Among 13 crystals that contain gallium, one with a band gap of 3.26 eV, within 0.10 eV, was sought. Candidates were calculated one after another with PBE, using GPAW. All crystals were taken in structures that had already been relaxed with PBEsol. Each candidate's mean atomic mass had been known before the search and is given here.

```
candidate     structure  mean atomic mass (u)
Y2Ga3InN6          P31m                  48.8
Zn2AlGa2InO8         Pm                  38.6
ZrHf5AlGaN2          Cm                 110.8
LuAlGa2O6            Cm                  43.7
Ga4P3N            P-43m                  48.2
GaBSbP             Pmm2                  58.3
ZnAlGaO4           Imma                  32.3
AlGa3P4            Amm2                  45.0
CsGaSeO            Pmm2                  74.4
GaIn4As2P3           Cm                  77.2
Ga4SbAsP2           I-4                  67.2
ScGaTe2H2          Pmm2                  62.0
AlGaInSb3          Imm2                  96.1
```

Among crystals that contain gallium, a higher mean atomic mass had mostly gone with a smaller band gap in earlier results. The choice was guided by this.

The search began with Y2Ga3InN6, which gave 1.00 eV. A candidate with a lower mean atomic mass was needed because the result was too low. ZnAlGaO4, with 32.3 u, gave 3.26 eV. As this crystal met the target of 3.26 eV, it was taken as the result of the search.